# Finding the biaxial strain in the (001) plane that gives ScPO4 (I4_1/amd) a desired minimum direct gap

This section seeks the biaxial strain in the (001) plane at which ScPO4 (I4_1/amd) attains a minimum direct gap of 7.016 eV, to within 0.007 eV, using HSE06 as implemented in Quantum ESPRESSO 7.5. The crystal structures used in these calculations had previously been relaxed with PBEsol. Calculations are available only at -1, -0.5, 0, +0.5 and +1 %, so the answer can be given only in terms of these settings.

At 0 %, the initial run produces 7.065 eV. This is too high, and a single run does not show in which direction the setting should move, so a second run is made at +0.5 %, giving 7.013 eV. No further calculation is required, as this result already lies within the tolerance.